Selection from crystals of space group Imm2 on the basis of effective hole mass

This memo sets out a search among 14 crystals of space group Imm2 for an effective hole mass of 0.122 mₑ within 0.007 mₑ, calculating one candidate at a time with LDA in Quantum ESPRESSO 7.5.

The band gap of each candidate is known from earlier calculations and is listed below.

```
candidate    band gap (eV)
AlIn2P3                1.3
Al3As2P                1.3
Al2Ga2InAs5            0.7
Pb4Se3S                1.0
Al2InSb3               0.9
Al2InP3                1.4
GaIn2AsP2              0.5
Al4InSbAs4             0.9
B3Sb2As                0.7
Al3SbAsP               1.0
B3SbAsP                0.5
Ga2In3As2P3            0.3
Al2InAs3               1.0
Al2Ga2InP5             1.3
```

Past results for crystals of space group Imm2 suggest that a larger band gap mostly means a larger effective hole mass, and this is used to guide the search.

First candidate: Al4InSbAs4, giving an effective hole mass of 0.182 mₑ.

Since the value is too high, the search moves to a smaller band gap and takes Al2Ga2InAs5 (0.7 eV), which yields 0.121 mₑ.

This crystal fits the target, and the search stops here.